We search for the strain along [001] under uniaxial stress that brings the volume per atom of Si3GeO8 (C2) to 14.488 Å³ ± 0.030 Å³, using rigid-ion Morse in LAMMPS 22 Jul 2025. Runs are restricted to -3, -2, -1 and 0 %, with no intermediate settings possible.

The search begins at -3 %, with a result of 13.948 Å³. The search moves to -2 %, because the value is too low and stretching a crystal usually gives it more volume. The result there is 14.117 Å³.

A linear estimate from the last two points gives about +0.2 %. The closest setting available, 0 %, gives 14.489 Å³. With the result this close to 14.488 Å³, within the tolerance, no further runs are needed. The search took three runs.